The task is to determine the biaxial strain in the (0001) plane at which the band gap of Si3N4 (P31c) reaches 4.56 eV, within 0.02 eV. This is addressed by calculations with LDA in GPAW. Calculations are available only at the following settings: 0, +0.8, +1.6 and +2.4 %.

A first calculation at +0.8 % yields 4.41 eV. With the value too low and only one run available, the correct direction is unknown. A run at +2.4 % gives 4.10 eV. A linear estimate from the last two runs places the target near +0.03 %. The run is therefore made at 0 %, the closest available setting, and gives 4.56 eV. The result agrees with the target of 4.56 eV within the tolerance, so no further runs are needed.